**A crystal with a target minimum direct gap from a set of films with (001) faces**

We screen 13 films with (001) faces for a minimum direct gap of 3.8 eV, within 0.1 eV, calculating one candidate after another with PBEsol in VASP 6.6.1.

Earlier calculations provide the mean nearest-neighbour distances below for the candidates.

```
candidate      crystal structure                    film  mean nearest-neighbour distance (Å)
AlGaS3(001)                 C2/m                  13.5 Å                                2.262
LiAlO2(001)             P4_12_12                   7.8 Å                                1.759
HfTiSeO3(001)                  –  7 Å, Se at the surface                                2.033
CO2(001)                P4_12_12                   4.2 Å                                1.291
ScAlO3(001)                 Pnma                   7.4 Å                                1.911
HfO2(001)                 rutile                   8.0 Å                                1.987
TaAlO4(001)                 C2/m                  12.3 Å                                1.867
Zr2N2O(001)                 Pnma                   4.2 Å                                1.967
SnF2(001)               P4_12_12                   6.1 Å                                2.172
Zn2Te3O8(001)               C2/c                  17.3 Å                                1.922
CaO(001)               rock salt                  14.3 Å                                2.355
RbBr(001)              rock salt                  13.6 Å                                3.399
RbSO2F(001)               P2_1/m                  13.6 Å                                1.829
```

Earlier results for films with (001) faces show that those with a larger mean nearest-neighbour distance mostly have a smaller minimum direct gap, which guides the choice.

The minimum direct gap of Zn2Te3O8(001), the first candidate, comes out as 3.3 eV. The value is below the target. A candidate with a smaller mean nearest-neighbour distance, LiAlO2(001) at 1.759 Å, gives 3.8 eV. This is within tolerance of the target, 3.8 eV, so this crystal is the one sought. The search took two runs.